# Share of Sb replaced by Te as a means of setting the lattice parameter a of GaSb (wurtzite)

At which share of Sb replaced by Te does the lattice parameter a of GaSb (wurtzite) come to 4.3233 Å, to within 0.0030 Å? Calculations with PET-MAD-S 1.6+D3(BJ) in UPET 0.3.1 are used to answer this. Calculations are available only at the following settings: 0, 5.56, 12.5 and 25 %.

Starting at 0 %, the value obtained is 4.2994 Å.

At the extreme setting used first, the value was too low. This leaves only the settings on one side to be tried. The run at 5.56 % gives 4.3091 Å.

A linear estimate based on the last two results places the target near 13.7 %. The closest setting that can be used is 12.5 %, and it yields 4.3225 Å.

The result is within the tolerance, so no further run is needed. In total, three runs were made.